### Finding a target band gap among crystals that contain indium

The target is a band gap of 0.395 eV, with a tolerance of 0.040 eV. The candidates are 13 crystals that contain indium. The band gap comes from AM05 calculations in SIESTA, one crystal at a time. Before these calculations, each structure had been relaxed with r2SCAN. The table below gives the known mean atomic mass of every candidate.

```
candidate	mean atomic mass (u)
MgZn2GaInO6 (Pm)	39.6
Sr2TaInO6 (P4/mmm)	56.7
InSb (wurtzite)	118.3
In3AgSbAsSe2 (Pm)	100.9
In3AsP2 (Cc)	80.2
Ga2InP3 (P6_3mc)	57.9
ScInN2 (P4/nmm)	46.9
GaIn2Sb3 (Imm2)	110.8
In4GeSb2S (I-42m)	100.9
In3AgSb2Se2 (P-4m2)	106.7
In7Sb2As4P (R3m)	98.4
AlGaIn3P5 (Imm2)	59.6
Ba3In2O6 (I4/mmm)	67.1
```

The choice is guided by earlier results for crystals that contain indium. In these, a higher mean atomic mass mostly comes with a smaller band gap.

The search starts with Ga2InP3. The result is 0.933 eV. This is too high. A crystal with a higher mean atomic mass is next: In3AsP2, with 80.2 u. It gives 0.389 eV. This crystal is the match. The search took two runs.